A band gap of 1.19 eV is wanted, within 0.06 eV. The candidates are 10 crystals that contain sulfur. Each is calculated in turn, with HSE06@PBE in GPAW. A separate method, LDA, was used earlier to relax the structures. For each candidate, the mean atomic mass is known in advance. The values are as follows.

| candidate | structure | mean atomic mass (u) |
|---|---|---|
| ZnAg2GeS4 | I-4 | 60.2 |
| NaAg2PS4 | P-42_1m | 49.7 |
| Cs2Zn2Sb2SeS5 | Cm | 73.3 |
| Cs2Cd2Sb2SeS5 | Cm | 81.1 |
| Cs2Hg2Sb2SeS5 | Cm | 95.8 |
| Mg6ZnCdS8 | Cmmm | 36.3 |
| K2S | P6_3/mmc | 36.8 |
| Au4S3O3 | C2 | 93.2 |
| Sn4SeS7 | R3m | 64.9 |
| Cd6TeSe2S3 | Cm | 88.0 |

It has been found for crystals that contain sulfur that, where the mean atomic mass is higher, the band gap is mostly smaller. This guides the search.

For ZnAg2GeS4, taken first, a band gap of 2.08 eV is found. This is too high. So a crystal with a higher mean atomic mass is taken next: Cd6TeSe2S3, with 88.0 u. It gives 1.22 eV. With this crystal, the search is complete after two runs.